Runs with HSE06@PBE in GPAW are to find the thickness of a film with (110) faces at which the electron affinity of CsCl (CsCl type) is 0.784 eV, within 0.004 eV. The input structures are PBEsol relaxed structures. Choice of setting is restricted to 8.6, 11.5, 14.4 and 17.3 Å.

At 8.6 Å the result is 0.843 eV. Value too high at the extreme setting of the first run. That leaves settings on one side only. Next: 11.5 Å, giving 0.786 eV. The target of 0.784 eV is met within tolerance, so the search stops here.